For W2TeSe3 (P3m1), the biaxial strain in the (0001) plane was varied to bring the mean nearest-neighbour distance to 2.6107 Å, within 0.0020 Å. Each run was an optB88-vdW calculation in CP2K. We were able to run the calculations at -3, -1.5, 0, +1.5 and +3 % and at no other settings.

At 0 %, the first calculation gave 2.6010 Å. At this point the value was too low. From physics, stretching a crystal usually moves its atoms apart. Following this, +1.5 % was run next and gave 2.6118 Å. This result was close enough to the target of 2.6107 Å, and the search was stopped after two runs.